Which of 11 crystals of three elements has a transverse speed of sound of 4.6 km/s, within 0.1 km/s? Calculations with r2SCAN+rVV10 in the unnamed code, one candidate at a time, can find out.

Known values of mean atomic mass for all candidates are collected below.

| candidate | mean atomic mass (u) |
|---|---|
| NbAlO4 (Pbcn) | 30.65 |
| SrSeO3 (P2_1/m) | 42.92 |
| MgPbO3 (R3c) | 55.90 |
| Ca2SnO4 (Pbam) | 37.55 |
| In2SbP (P3m1) | 95.59 |
| MgSiP2 (I-42d) | 28.58 |
| CaBe3O4 (I-42m) | 16.39 |
| W2MoO9 (Cmmm) | 50.64 |
| WPbO4 (I4_1/a) | 75.84 |
| ScTaO4 (Pnc2) | 48.32 |
| CaPd5Se (P4/mmm) | 93.02 |

A useful pattern holds for crystals of three elements in earlier results: a higher mean atomic mass mostly comes with a lower transverse speed of sound.

First up is ScTaO4, with a result of 3.4 km/s. Below the target, then. Next in line is CaBe3O4, chosen for its lower mean atomic mass of 16.39 u, and it gives 4.5 km/s. This is the crystal the search was looking for, found after two runs.